For In2Si2O7 (C2/m), the pressure giving a band gap of 5.089 eV within 0.020 eV is located with HSE06@PBE calculations in GPAW 26.7.0. Structures relaxed beforehand with PBEsol were used. Results can be obtained at 0, 3, 6 and 12 GPa and at no intermediate or additional settings.

The calculation at 3 GPa yields 4.841 eV. This is too low, and the direction is not yet known, so a second run is made at 12 GPa. It gives 5.082 eV. With this, 5.089 eV is matched within the tolerance after two runs, and the search is closed.